## Dependence of the volume per atom of LiVF3 (R-3) on the biaxial strain in the (0001) plane and search for a target value

Calculations with PBEsol, performed in VASP, are used to find the biaxial strain in the (0001) plane that brings the volume per atom of LiVF3 (R-3) to 10.262 Å³ within 0.010 Å³. Runs can be carried out at -1, -0.5, 0, +0.5 and +1 % and at no other settings.

Starting at 0 %, the calculation yields 10.143 Å³.

The last value was found to be too low. This points to the side of +1 %, because stretching a crystal usually gives it more volume, and a value of 10.262 Å³ was obtained with that setting.

The result therefore agrees with the target of 10.262 Å³ within the tolerance, so no further runs were made. In total, two runs were required.